For Co3Ni2Si10 (C2/m), we look for the strain along [001] under uniaxial stress that gives a uniaxial stress of −5.95 GPa, to within 0.60 GPa. Each run is a PBEsol calculation in VASP 6.6.1. We can carry out runs at -2, -1, +1 and +2 % and at no other settings.

The search opens with a run at −1 %, which gives −2.92 GPa.

So far the value is too high. Physics gives a clear hint here: more stretching needs more tensile stress. Following that hint, we move to −2 % and obtain −5.97 GPa. This is within the tolerance, and the search ends here after two runs.